Here is how I searched 14 crystals that contain germanium for a formation energy of −0.150 eV/atom, to within 0.030 eV/atom. Each candidate was calculated separately with PET-OMAD-S in UPET 0.3.1. Here is the volume per atom for each candidate, taken from earlier calculations:

| candidate | volume per atom (Å³) |
|---|---|
| Ta3Si2Ge4 (C222) | 15.31 |
| Cu4SiGe (Imma) | 12.95 |
| Ge4SnPb (I-4m2) | 27.59 |
| LiLaGe (P6_3mc) | 22.42 |
| Zr3TaSi2Ge2 (Fmmm) | 17.54 |
| MgSiGe (R3m) | 19.62 |
| TiSiGe (Pmc2_1) | 15.04 |
| Nb5Ge3 (I4/mcm) | 16.32 |
| Si4GeSn3 (P-43m) | 25.40 |
| Hf3Ge3N8 (R-3m) | 11.60 |
| Cd2SiGeAs4 (I-4) | 24.37 |
| Si5GeSn2 (Pmm2) | 23.52 |
| GeSnSeS (R3m) | 22.79 |
| SiGe2Sn (R3m) | 24.72 |

Earlier results for crystals that contain germanium show that those with a larger volume per atom mostly have a higher formation energy, so I used that to guide my choice.

I began with GeSnSeS and found a formation energy of −0.350 eV/atom. That was too low. I tried Si4GeSn3 next, with a volume per atom of 25.40 Å³, which is larger, and found 0.126 eV/atom. From a linear estimate based on the last two results, the target should be near a volume per atom of 23.89 Å³. The closest remaining candidate is Si5GeSn2, at 23.52 Å³, which gave 0.087 eV/atom. I've now made three runs in total and found no crystal that fits. Given the rule I followed in choosing candidates, the results point to a volume per atom somewhere from 22.79 Å³ to 23.52 Å³, yet no remaining candidate sits in that interval. GeSnSeS came nearest, with −0.350 eV/atom.